This section reports on a search for the biaxial strain in its plane at which WS2 (single layer) attains a minimum direct gap of 1.61 eV, with a tolerance of 0.03 eV. All runs use PBEsol in Quantum ESPRESSO. Runs are possible at 0, +1.2, +2.4 and +4.8 % and at no other settings.

The initial run was made at +1.2 % and produced 1.78 eV. As the value is too high and the direction of the dependence is not yet known, a second run followed at 0 %, with the result 1.94 eV. On a straight-line estimate through the last two results, the target lies at about +2.5 %. The next run was therefore made at +2.4 %, the nearest possible setting, and gave 1.62 eV. The tolerance is met, and the search is accordingly closed.